Progress on adjusting biaxial strain in the (10-10) plane to bring the band gap of SiO2 (P6_222) to a target value

At which biaxial strain in the (10-10) plane does SiO2 (P6_222) reach a band gap of 7.160 eV, within 0.010 eV? We settle this with HSE06@PBE calculations done in GPAW. The crystal structures were relaxed beforehand with PBEsol, a different method from the one used for these values. The calculations can be done at -2.4, -1.2, 0, +1.2 and +2.4 % and at no other settings.

At +1.2 %, the starting point, the result is 7.278 eV.

The value is above the target. With only one point we cannot yet see the direction, so the next run was at +2.4 %, giving 7.154 eV. That meets the target of 7.160 eV within the tolerance, which ends the search after two runs.